Searching crystals that contain tantalum for a chosen formation energy

Using PBEsol in the unnamed code, we calculate the formation energy of 11 crystals that contain tantalum one at a time until one reaches -0.32 eV/atom, within 0.08 eV/atom. For every candidate, the mean atomic mass is known in advance and is given in the following table.

```
candidate            mean atomic mass (u)
TiTaAl3Co6Ni (Pmm2)                  60.2
Ta2I (C2/m)                         162.9
TaNbGe2 (P-6m2)                     104.8
TaWMo (I4mm)                        153.6
TaAlO4 (Pbcn)                        45.3
TaCuRhRu (P4mm)                     112.1
Hf5TaCN5 (P3m1)                      96.3
Ta4Nb3MoC6 (Pm)                      83.6
TaMo2 (Fmmm)                        124.3
Ta4CoRu (P4/mmm)                    147.3
TiTaW2 (P4mm)                       149.1
```

The choice of candidates is guided by earlier results for crystals that contain tantalum, in which a higher mean atomic mass usually came with a higher formation energy. Starting with TiTaW2, we obtain a formation energy of -0.02 eV/atom. This is too high, so a crystal with a lower mean atomic mass is chosen next: TaMo2, with a mean atomic mass of 124.3 u. It gives -0.09 eV/atom. As the value is too high, the next candidate should have a lower mean atomic mass. For TaCuRhRu, with 112.1 u, the calculation gives -0.28 eV/atom. Since this result falls within the tolerance, this is the crystal that was sought, found after three runs.